**Screening crystals that contain gallium for effective hole mass**

Among 11 crystals that contain gallium, the one sought has an effective hole mass of 0.148 mₑ, allowing 0.010 mₑ. Its effective hole mass is obtained candidate by candidate with TASK in GPAW. Structural relaxation preceded these calculations and was done with PBE.

Earlier calculations give the minimum direct gap of each candidate, as listed below.

| candidate | minimum direct gap (eV) |
|---|---|
| Ga4As3P (P3m1) | 1.505 |
| Ga4InP5 (Imm2) | 2.452 |
| GaAlSb2 (P-4m2) | 1.214 |
| AlGa2In2N5 (C222_1) | 1.509 |
| GaAlN2 (P-4m2) | 3.940 |
| GaAlAs2 (P-4m2) | 1.977 |
| GaAlP2 (P-4m2) | 2.614 |
| Ga2InP3 (R3) | 1.823 |
| Ga4As3P (I-42m) | 1.633 |
| GaP (wurtzite) | 2.229 |
| GaAlN2 (P3m1) | 4.012 |

For crystals that contain gallium, earlier results show that the effective hole mass is mostly larger where the minimum direct gap is larger. This rule guides which candidate comes next.

Starting with GaAlAs2 gives 0.219 mₑ. With the result too high, Ga4As3P (I-42m) is chosen for its smaller minimum direct gap of 1.633 eV. It returns 0.164 mₑ. On a straight line through the previous two results, the target falls at a minimum direct gap of about 1.533 eV. Next is AlGa2In2N5 (1.509 eV), giving 0.393 mₑ. The rule of thumb fails for AlGa2In2N5, whose result moved away from the target. The search continues with this in mind, as minimum direct gap is not all that matters. With the result too high, GaAlSb2 is chosen for its smaller minimum direct gap of 1.214 eV. It returns 0.147 mₑ. The search ends here, since this crystal meets the target of 0.148 mₑ.